Screening crystals that contain calcium by band gap

Our target is a band gap of 2.159 eV, within 0.100 eV, among 12 crystals that contain calcium. The band gap is calculated one crystal at a time with PBEsol in VASP.

The table below gives the mean atomic mass of each candidate, which is known beforehand.

```
candidate     structure  mean atomic mass (u)
CaMn2Se3          P-3m1                 64.48
SrCaZnN2           Cmcm                 44.22
Ca2InSbO6        P4/mmm                 41.27
Ca2CeWS6         P4/mmm                 59.65
CaAl6             Pm-3m                 28.85
CaVAsO6              Cm                 29.10
Ca2SiGeO6         Fm-3m                 27.69
Ca3Ti2SnO9       P4/mmm                 31.91
CaCN2              R-3m                 20.03
CaPd2       cubic Laves                 84.31
SrCa3O4            R-3m                 33.98
SrCaAsH            Pmmm                 50.91
```

Among crystals that contain calcium, a higher mean atomic mass mostly goes with a smaller band gap, according to earlier results. That helps us pick the next candidate.

1. The first candidate, CaPd2, comes out at 0.000 eV.
2. Too low, so we move to a lower mean atomic mass and try SrCaAsH (50.91 u), which gives 0.000 eV.
3. Since the result is below the target, we pick CaCN2, with a lower mean atomic mass of 20.03 u. Result: 3.511 eV.
4. A straight line through the last two results puts the target at a mean atomic mass of about 31.92 u. Of those left, Ca3Ti2SnO9 comes nearest (31.91 u), and it gives 1.763 eV.
5. Going by a straight line through the last two points, a mean atomic mass of about 29.22 u should hit the target. The nearest candidate left is CaVAsO6 (29.10 u), giving 2.235 eV.

This is the crystal we were looking for, found after five runs.